**A target band gap among crystals that contain mercury**

We searched 13 crystals that contain mercury for a band gap of 2.5 eV (tolerance 0.1 eV), calculating one candidate after another with HSE06@PBE in GPAW 26.7.0. Before the calculations, the structures were relaxed using PBE. The table lists the known mean atomic mass of every candidate.

| candidate | structure | mean atomic mass (u) |
|---|---|---|
| MgHg3SeS3 | Pm | 100.15 |
| ZnHg2S3 | C2 | 93.79 |
| Zn6Hg2SeS7 | P3m1 | 68.55 |
| Zn3HgSe2S2 | P3m1 | 77.35 |
| Ba3Mg2HgB3O9F3 | R3 | 42.60 |
| HgAs2O6 | P-31m | 49.60 |
| Zn7HgSeS7 | Pm | 60.10 |
| MgHgF4 | Cmmm | 50.15 |
| Li6HgCl8 | Fm-3m | 35.06 |
| HgHF | half-Heusler | 73.53 |
| ZnGa4HgS8 | C2 | 57.24 |
| GaHgTeSe | C2 | 119.22 |
| Zn2Cd2HgS5 | Cm | 71.65 |

Among earlier results for crystals that contain mercury, those with a higher mean atomic mass mostly have a smaller band gap, which guides the choice here.

The search starts with Zn2Cd2HgS5, giving 1.8 eV.

That is too low, so next is a crystal with a lower mean atomic mass: ZnGa4HgS8, at 57.24 u. It gives 2.6 eV.

That identifies the crystal sought, and no further candidates are needed.